# Finding the strain along [001] under uniaxial stress that gives SiO2 (rutile) the band gap we want

So, for SiO2 (rutile): which strain along [001] under uniaxial stress brings its band gap to 4.76 eV, to within 0.03 eV? We'll work it out with LDA, using FLEUR MaX-R8.1. For the structures, we started from ones relaxed with PBEsol. We can only run it at 0, +1.5, +3 and +4.5 %, so those are the settings to pick from.

First try: 0 %, which gives 5.35 eV. Too high on the first try, and that was at the end of the range, so there is nothing further in that direction. We go to +3 %, which comes out at 4.96 eV. From a straight line through the last two runs, the target should be around +4.5 %. We run at +4.5 %, the nearest available setting, and get 4.77 eV. We can stop here. At +4.5 % the value is 4.77 eV, which meets the target of 4.76 eV, after three runs.